**Determination of the biaxial strain in its plane at which Sb2Te3 (single layer) attains a specified mean nearest-neighbour distance**

Calculations with PBE+D3(BJ) in VASP are used to establish the biaxial strain in its plane that gives Sb2Te3 (single layer) a mean nearest-neighbour distance of 3.033 Å, to within 0.001 Å. Runs are limited to the following settings: -0.5, 0, +0.5 and +1 %.

The search is begun at 0 %, where 3.023 Å is found.

A value that is too low has been obtained up to this point. Given that stretching a crystal usually moves its atoms apart, the next run is made at +1 %. The result is 3.033 Å. The run at +1 % gives 3.033 Å, which satisfies the target. In all, two runs were required.